**Worked example: tuning the ionisation energy of Ge2TeSe (single layer) through the biaxial strain in its plane**

For Ge2TeSe (single layer), we look for the biaxial strain in its plane at which the ionisation energy comes to 4.428 eV, allowing a deviation of 0.030 eV. Each run uses LDA in CP2K 2026.2. Calculations are available only at the following settings: 0, +1.5, +3 and +6 %.

Starting at +3 %, the calculation yields 4.612 eV.

So far the value is above the target. A second point at +1.5 % gives 4.419 eV.

That value lies close enough to the target of 4.428 eV, and the search stops after two runs.

Between the runs, an interpolation puts exactly 4.428 eV at roughly +1.57 %.